The transverse strain of Ti2Ta3C5 (C2/m) is to be brought to 0.23 %, within 0.02 %, by choosing the strain along [010] under uniaxial stress. Calculations use PBEsol in GPAW. Only the settings -1.5, -0.75, +0.75 and +1.5 % are available for calculation.

The search starts at +0.75 %, which gives -0.10 %.

The last result was too low. The relevant physical fact is that a crystal that is stretched in one direction usually shrinks across it. Accordingly, -1.5 % was chosen next. This run gave 0.22 %.

The deviation from 0.23 % is within the tolerance. In total, the search took two runs.